**Searching among tantalum-doped crystals for a target substitution energy**

Calculations with PBE+D3(BJ) in VASP 6.6.1 are used, one candidate at a time, to find which of 15 tantalum-doped crystals has a substitution energy of 0.650 eV to within 0.100 eV.

Earlier calculations give the change in volume per atom of each candidate, as listed below.

```json
[
  {"candidate": "Ti2Se3S", "crystal structure": "P3m1", "defect": "Ta-doped, cell of 24 atoms", "change in volume (%)": 0.194},
  {"candidate": "ZrSe2", "crystal structure": "CdI2 type", "defect": "Ta-doped, cell of 27 atoms", "change in volume (%)": -2.074},
  {"candidate": "WMoSeS3", "crystal structure": "P3m1", "defect": "Ta-doped, cell of 24 atoms", "change in volume (%)": 0.562},
  {"candidate": "TiSe2", "crystal structure": "CdI2 type", "defect": "Ta-doped, −3.6% biaxial strain in the (0001) plane, cell of 27 atoms", "change in volume (%)": 0.717},
  {"candidate": "ZrHf2Se6", "crystal structure": "P-3m1", "defect": "Ta-doped, cell of 36 atoms", "change in volume (%)": -1.451},
  {"candidate": "HfTi4Se10", "crystal structure": "P-3m1", "defect": "Ta-doped, cell of 45 atoms", "change in volume (%)": 0.198},
  {"candidate": "TiSn2S6", "crystal structure": "P-3m1", "defect": "Ta-doped, cell of 36 atoms", "change in volume (%)": -0.072},
  {"candidate": "NbWSeS3", "crystal structure": "P3m1", "defect": "Ta-doped, cell of 24 atoms", "change in volume (%)": 1.216},
  {"candidate": "ZrHfTeS3", "crystal structure": "P3m1", "defect": "Ta-doped, cell of 24 atoms", "change in volume (%)": -2.081},
  {"candidate": "Mo4TeSe3S4", "crystal structure": "P3m1", "defect": "Ta-doped, cell of 36 atoms", "change in volume (%)": 0.483},
  {"candidate": "NbWSe3S", "crystal structure": "P3m1", "defect": "Ta-doped, cell of 24 atoms", "change in volume (%)": 0.947},
  {"candidate": "WS2", "crystal structure": "P6_3/mmc", "defect": "Ta-doped, cell of 24 atoms", "change in volume (%)": 0.430},
  {"candidate": "WMoTe2S2", "crystal structure": "P-6m2", "defect": "Ta-doped, cell of 24 atoms", "change in volume (%)": 0.215},
  {"candidate": "PtSnS4", "crystal structure": "P3m1", "defect": "Ta-doped, cell of 36 atoms", "change in volume (%)": -0.383},
  {"candidate": "NbMoS4", "crystal structure": "Pmma", "defect": "Ta-doped, cell of 24 atoms", "change in volume (%)": 0.230}
]
```

Within tantalum-doped crystals, earlier results show that the substitution energy is mostly lower where the change in volume per atom is larger. This tendency guides the selection.

A first calculation for Ta-doped ZrHfTeS3 yields 2.174 eV. Since the value is too high, a crystal with a larger change in volume per atom is chosen next. This is Ta-doped TiSn2S6, with -0.072 %, and it gives 0.672 eV. This crystal is therefore the one that was sought.